Which of these 13 crystals of space group P1 comes to a band gap of 6.65 eV, within 0.06 eV? Each is calculated in turn with HSE06@PBE using GPAW. The structures used here had first been relaxed with r2SCAN.

For every candidate, the mean atomic mass is known in advance:

| candidate | mean atomic mass (u) |
|---|---|
| La2B4BrClO8 | 35.28 |
| CdHg5S6 | 108.98 |
| CdHg5Se6 | 132.43 |
| Cs4GeSnI7Cl5 | 99.36 |
| Re2MoSe4 | 112.04 |
| GaAlAs2 | 61.64 |
| PbBiSbS3O3 | 75.79 |
| Mg2Zn5CdO8 | 38.49 |
| Zn3CdHg2S6 | 75.17 |
| Al5Ga3As8 | 58.97 |
| CdHg5Te6 | 156.75 |
| Pb2BiSb3S6O6 | 70.95 |
| AlGa3InBP6 | 45.64 |

For crystals of space group P1, previous calculations show a trend: as the mean atomic mass rises, the band gap mostly falls. A higher mean atomic mass therefore suggests a smaller band gap.

The first candidate is Re2MoSe4, with a band gap of 1.67 eV. To raise the result, we choose La2B4BrClO8, whose mean atomic mass of 35.28 u is lower. The calculation gives 6.63 eV. This crystal is therefore the one sought, and the search ends after two runs.